## Determination of the thickness of a film with (001) faces that yields a prescribed band gap in BaF2 (Pnma)

A sequence of runs with PBE in the unnamed plane-wave code is carried out to identify the thickness of a film with (001) faces at which the band gap of BaF2 (Pnma) equals 6.29 eV within 0.02 eV. The settings considered here are restricted to 4, 8, 12 and 16 Å.

An initial run is made at 12 Å and results in 5.88 eV.

Since the value is too low and the direction of change is not yet known, a second calculation is carried out at 16 Å, yielding 5.86 eV.

The previous step was in the wrong direction. The next run is therefore made at 8 Å, on the opposite side, and gives 5.92 eV.

The last step went in the right direction but not far enough, so 4 Å is tried next. It gives 6.29 eV.

This lies within the tolerance, and the search was concluded after four runs.